Finding a target surface energy among films with (11-20) faces

Among 10 films with (11-20) faces, we look for a surface energy of 3.86 J/m², within 0.07 J/m². Calculations with PET-OMAD-S in UPET 0.3.1 test the candidates one after another.

The mean nearest-neighbour distance of every candidate is known from earlier calculations. Here they are.

```
candidate	crystal structure	film	mean nearest-neighbour distance (Å)
AuSbTe2(11-20)	R3m	8.3 Å	2.7237
CuAg(11-20)	R-3m	5.5 Å	2.5309
SrCaTeS(11-20)	R3m	8.8 Å	2.8359
GaInSbAs(11-20)	R3m	4.3 Å	2.5287
HfTaC2(11-20)	R-3m	4.8 Å	2.1732
ZrMoP2(11-20)	P-6m2	9.9 Å	2.4487
Ga3In2As5(11-20)	R3m	8.2 Å	2.4802
SnPbTeS(11-20)	R3m	4.4 Å	2.7266
Ga2InBiAs2(11-20)	P3m1	4.3 Å	2.5128
ZrCu2WO6(11-20)	R-3	7.8 Å	1.8600
```

The choice is guided by earlier results. In films with (11-20) faces, a larger mean nearest-neighbour distance mostly comes with a lower surface energy.

We start with SrCaTeS(11-20). The result is 0.66 J/m².

Too low. We move to a smaller mean nearest-neighbour distance and pick HfTaC2(11-20) (2.1732 Å). The result is 3.84 J/m².

It meets the tolerance. This crystal is the answer, found after two runs.